Finding the biaxial strain in the (100) plane at which RbLaSn2O6 (P4/mmm) reaches the wanted mean nearest-neighbour distance

The question here is at which biaxial strain in the (100) plane the mean nearest-neighbour distance of RbLaSn2O6 (P4/mmm) reaches 2.212 Å, within 0.002 Å. I answered it with MACE-MPA-0 calculations in MACE 0.3.16. I should say that runs are possible at -0.75, 0, +0.75 and +1.5 % and at nothing in between.

The first run, at +1.5 %, gave 2.231 Å. Up to now the value is too high. It is known that stretching a crystal usually moves its atoms apart. Following that, the search moves on to +0.75 %, where the result is 2.226 Å.

Going by a straight line through the last two points, the target should be reached near -1.35 %. The nearest available setting, -0.75 %, gave 2.208 Å. The target is between what -0.75 % and +0.75 % gave, so I chose 0 % in between. That gave 2.218 Å. The closest result comes from -0.75 %, at 2.208 Å, and it still lies outside the tolerance. The target of 2.212 Å sits between the results for -0.75 % and 0 %, two neighbouring settings, and a straight line between those results would reach it at about -0.45 %.